Finding the biaxial strain in the (0001) plane that gives MoS2 (P6_3/mmc) a target refractive index

At which biaxial strain in the (0001) plane does the refractive index of MoS2 (P6_3/mmc) come to 3.42, within 0.01? Calculations with r2SCAN+D3(BJ) in the unnamed code answer the question. For this question, the data set offers runs at -1.6, -0.8, 0, +0.8 and +1.6 % and nowhere else.

At 0 %, the first calculation yields 3.44. The result exceeds the target. To learn which way to move, we add a run at -0.8 % and get 3.42. That matches the target of 3.42 within the tolerance, and the search ends after two runs.